To find the biaxial strain in the (001) plane at which the density of CsW2O6 (Fd-3m) is 6.644 g/cm³, within 0.010 g/cm³, I ran a series of calculations with SevenNet-0 in SevenNet. Bear in mind that the calculations can be set up at -1, 0, +1 and +2 % and at no other settings.

The first setting was 0 %, with a result of 6.818 g/cm³. Since the value was too high and stretching a crystal usually lowers its density, the sensible next step was +2 %. It gave 6.651 g/cm³. Since this lies within the tolerance, the search was complete after two runs.